### Which strain along [0001] under uniaxial stress gives SiC (R3m) the wanted mean nearest-neighbour distance

The goal is the strain along [0001] under uniaxial stress at which SiC (R3m) has a mean nearest-neighbour distance of 1.890 Å, to within 0.001 Å. Runs use PBEsol in VASP 6.6.1. Runs are restricted to -0.75, 0, +0.75 and +1.5 %, and no other settings can be requested.

A first run at 0 % yields 1.886 Å. Stretching a crystal usually moves its atoms apart. With the value so far too low, the search continues at +1.5 %, which yields 1.890 Å. This meets the target of 1.890 Å within tolerance, and the search ends after two runs in total.